## Which of the crystals that contain silicon has the minimum direct gap we want?

The task is to find, among 9 crystals that contain silicon, a crystal whose minimum direct gap is 2.729 eV within 0.100 eV. I run r2SCAN in the unnamed code for one candidate after another. All calculations start from structures relaxed with another method, LDA. For each candidate I already have the mean atomic mass, shown in the table below.

<table>
<tr><th>candidate</th><th>structure</th><th>mean atomic mass (u)</th></tr>
<tr><td>Si3Ge3N8</td><td>Imm2</td><td>29.6</td></tr>
<tr><td>Si5GeN8</td><td>I-4</td><td>23.2</td></tr>
<tr><td>In2CdSiO6</td><td>I4/m</td><td>46.6</td></tr>
<tr><td>SiGe3</td><td>R3m</td><td>61.5</td></tr>
<tr><td>MgSiO3</td><td>R-3</td><td>20.1</td></tr>
<tr><td>MgIn2SiO6</td><td>I4/m</td><td>37.8</td></tr>
<tr><td>ZnIn2SiO6</td><td>I4/m</td><td>41.9</td></tr>
<tr><td>ZrSiGe2O8</td><td>C2/m</td><td>32.7</td></tr>
<tr><td>HfSi2GeSn2N8</td><td>Pm</td><td>46.9</td></tr>
</table>

In earlier results for crystals that contain silicon, the mean atomic mass and the minimum direct gap mostly move in opposite directions: a higher mean atomic mass usually means a smaller minimum direct gap. I let this guide the search.

1. For HfSi2GeSn2N8, the first candidate, I get a minimum direct gap of 2.106 eV.
2. The result is below the target. I therefore choose ZnIn2SiO6, with a lower mean atomic mass of 41.9 u, and get 1.435 eV.
3. This does not follow the rule of thumb: the result for ZnIn2SiO6 is further from the target. So mean atomic mass is not everything, and the search goes on. I need a higher value, so I go to a crystal with a lower mean atomic mass. For MgIn2SiO6, with 37.8 u, I get 1.473 eV.
4. This is too low, so I take a crystal with a lower mean atomic mass next: Si3Ge3N8, whose mean atomic mass is 29.6 u. It gives 2.796 eV.

This is the crystal I was after, which ends the search.